### Solution: tuning the minimum direct gap of MgBr2 (CdI2 type) through the biaxial strain in the (0001) plane

Question: for which biaxial strain in the (0001) plane is the minimum direct gap of MgBr2 (CdI2 type) equal to 6.395 eV, within 0.010 eV? I settle it with calculations at the G0W0@PBE level in ABINIT. The geometries come from a prior relaxation with PBE+D3(BJ). Runs are only possible at -1, -0.5, 0, +0.5 and +1 %.

Starting at +0.5 %, I get 6.330 eV. The result falls short of the target. I do not yet know the direction, so I try 0 % next, giving 6.399 eV. That is close enough to the target of 6.395 eV, and I stop.